I am looking for a crystal among 9 oxygen vacancies in crystals that contain oxygen whose defect formation energy is 5.95 eV, give or take 0.10 eV. Each candidate is calculated separately with PBE in the unnamed plane-wave code. Earlier calculations give the maximum shift of a host atom for each candidate, as follows.

| candidate | crystal structure | defect | max. shift of a host atom (Å) |
|---|---|---|---|
| ZnSn2O3 | – | O vacancy (next to 1 Sn and 3 Zn), sheet, cell of 35 atoms | 1.10 |
| CaGa4O7 | C2/c | O vacancy (site 3 of 4), cell of 23 atoms | 0.28 |
| CsInWMoO8 | P3m1 | O vacancy (site 2 of 4), cell of 35 atoms | 0.26 |
| ZrO2 | P2_1/c | O vacancy (4-fold site), cell of 23 atoms | 0.07 |
| ZrTi3O8 | C222 | O vacancy (site 1 of 3), cell of 35 atoms | 0.28 |
| TaNbP2O10 | P4mm | O vacancy (site 3 of 4), cell of 27 atoms | 0.23 |
| ZnHgO2 | P3m1 | O vacancy (4-fold site), cell of 35 atoms | 0.60 |
| PbO | – | O vacancy, sheet, cell of 35 atoms | 0.11 |
| HfTiPb2O6 | P4mm | O vacancy (next to 1 Hf), cell of 29 atoms | 0.55 |

Earlier results for oxygen vacancies in crystals that contain oxygen show that those with a larger maximum shift of a host atom mostly have a lower defect formation energy. This relation guides the choice among the candidates.

First run: the O vacancy in ZnHgO2, giving 2.16 eV.

The value lies below the target, which points to a smaller maximum shift of a host atom. The next candidate is the O vacancy in ZrO2, with 0.07 Å, and it yields 5.95 eV.

The result meets the target value 5.95 eV, so this is the crystal I was looking for.